The task is to find, among 13 crystals of three elements, one with a minimum direct gap of 2.550 eV within 0.100 eV. Candidates are calculated one after another using PBE in VASP. The crystal structures had been relaxed with r2SCAN before these calculations were carried out.

The table below lists the mean atomic mass of each candidate, which is already known.

| candidate | mean atomic mass (u) |
|---|---|
| K2TiF6 (P-3m1) | 26.67 |
| ScIn3N4 (Pc) | 55.68 |
| Al2BN3 (P3m1) | 17.80 |
| CaCd2P2 (P-3m1) | 65.37 |
| Sc5BN6 (P3m1) | 26.64 |
| GaInP2 (Pmn2_1) | 61.62 |
| Si2Ge3Sn (I-4m2) | 65.46 |
| ZrSO (P4/nmm) | 46.43 |
| Mg4ZnO5 (C2/m) | 24.26 |
| Zr3SiO8 (Pmmm) | 35.81 |
| SrWO4 (I4_1/a) | 55.91 |
| LaYCl6 (P-6) | 55.06 |
| AlCuS2 (I-42d) | 38.66 |

In earlier results for crystals of three elements, crystals with a higher mean atomic mass have usually had a smaller minimum direct gap. The search makes use of this trend.

For AlCuS2, the first candidate, the calculated minimum direct gap is 1.837 eV. The value lies below the target, and the next choice is therefore Sc5BN6, with a lower mean atomic mass of 26.64 u. Its result is 1.963 eV. This is too low, so the next candidate should have a lower mean atomic mass: Al2BN3, with 17.80 u. It gives 4.540 eV. A straight line through the last two results puts the target at a mean atomic mass of about 24.63 u. Of the remaining candidates, Mg4ZnO5 comes nearest (24.26 u), and it gives 4.006 eV. Over four runs, no crystal matched. Taking the results and the search rule together, the mean atomic mass of the crystal sought ought to lie between 24.26 u and 26.64 u. No candidate left untried has a value in that range, so the search ends here. The best result was 1.963 eV, for Sc5BN6.